The goal is a density of 17.96 g/cm³ for NbPt6Mo (P-6m2), within 0.02 g/cm³. We change the strain along [0001] under uniaxial stress and calculate the density with optB88-vdW, using VASP. The available settings are -2, -1, 0, +1 and +2 %. No other values can be used.

At 0 %, the first run gives 17.82 g/cm³. The value so far is too low. Since stretching a crystal usually lowers its density, we move to −2 %. It gives 17.97 g/cm³. This lies within the tolerance. The search took two runs. Between the runs, interpolation gives exactly 17.96 g/cm³ at about −1.87 %.